Using AM05 in SIESTA, I look for the share of In replaced by Ga at which the volume per atom of AlIn3SbP3 (Cm) equals 26.0 Å³, within 0.2 Å³. I can only run the calculations at 0, 16.7, 66.7, 83.3 and 100 %, so the answer must be picked from these settings.

I start at 66.7 % and get 24.0 Å³. Too low, but from one point I do not know which way to move. A second run at 100 % gives 22.6 Å³. Drawing a straight line through the last two results, I expect the target near 19 %. I run the closest available setting, 16.7 %, and get 26.0 Å³. The result lies within the tolerance, so I am done after three runs.

For reference, I collect every run from the steps above in the following table, in the order in which they were made.

```
share replaced (%)  volume per atom (Å³)
66.7                                24.0
100                                 22.6
16.7                                26.0
```